# Which biaxial strain in the (0001) plane gives CdGe2I6 (P-3m1) the wanted mean nearest-neighbour distance

I want the biaxial strain in the (0001) plane at which CdGe2I6 (P-3m1) has a mean nearest-neighbour distance of 3.0336 Å, to within 0.0010 Å. To find it, I run rev-vdW-DF2 calculations in VASP 6.6.1. For the calculations, I am limited to 0, +1, +2 and +3 %.

Starting at +1 %, I get 3.0249 Å. +3 % is the next setting I try, because the value is too low and stretching a crystal usually moves its atoms apart. It yields 3.0436 Å.

The straight line through the last two runs crosses the target at about +1.9 %. I therefore calculate at +2 %, the nearest setting, which yields 3.0341 Å. That is close enough to the target of 3.0336 Å, and I stop.